The target is a mean nearest-neighbour distance of 1.865 Å for SiC (P6_3mc), with a tolerance of 0.002 Å. The setting varied is the pressure. Each run uses PBE in GPAW. Calculations are available only at 0, 4, 8 and 12 GPa.

The first run is at 0 GPa. It gives 1.897 Å.

A result that is too high calls for a change of setting. The change is chosen because pressure usually brings the atoms closer together. 4 GPa is taken next. It yields 1.886 Å.

The last two runs define a straight line. It meets the target at about 11.6 GPa. The next run is at 12 GPa, the nearest available setting, and gives 1.866 Å.

The target of 1.865 Å is reached within the tolerance. The search ends after three runs.